### Which of the crystals that contain lead has the required density of states near the Fermi level

The task is to find a crystal with a density of states near the Fermi level of 0.148 states/eV per atom, within 0.020 states/eV per atom, among 12 crystals that contain lead. The density of states near the Fermi level of each candidate is computed separately with PBE in the unnamed plane-wave code. From earlier calculations, the candidates have the following mean nearest-neighbour distance:

| candidate | mean nearest-neighbour distance (Å) |
|---|---|
| SnPb7 (Pmm2) | 3.016 |
| Si2SnPbC2 (Imm2) | 2.097 |
| ZrNbPb2O6 (P4/mmm) | 2.222 |
| SiSn2Pb5 (R3m) | 2.866 |
| GePb4C3 (P3m1) | 2.384 |
| ZnIn2PbO6 (P-6m2) | 2.097 |
| Pd3Pb2As (R-3m) | 2.737 |
| TiSnPb2S6 (Pmm2) | 2.469 |
| Ba2SnPbO6 (P4/mmm) | 2.280 |
| SnPb (R-3m) | 3.473 |
| YScPb (I4/mmm) | 3.145 |
| Ga2PbTe4 (I-4m2) | 2.788 |

Earlier results for crystals that contain lead show that those with a larger mean nearest-neighbour distance mostly have a higher density of states near the Fermi level. This guides the choice of the next candidate.

A first calculation, for Ba2SnPbO6, yields a density of states near the Fermi level of 0.070 states/eV per atom. This is too low, so a crystal with a larger mean nearest-neighbour distance is tried next: TiSnPb2S6, whose mean nearest-neighbour distance is 2.469 Å. It gives 0.105 states/eV per atom. Linear estimate from the last two points: a mean nearest-neighbour distance of about 2.701 Å. The closest remaining candidate is Pd3Pb2As, at 2.737 Å, which gives 0.355 states/eV per atom. The search for a crystal with 0.148 states/eV per atom ends without a match. The rule and the results so far place the required mean nearest-neighbour distance between 2.469 Å and 2.737 Å. No untried candidate has mean nearest-neighbour distance in this range. The closest of the computed values was that of TiSnPb2S6, namely 0.105 states/eV per atom.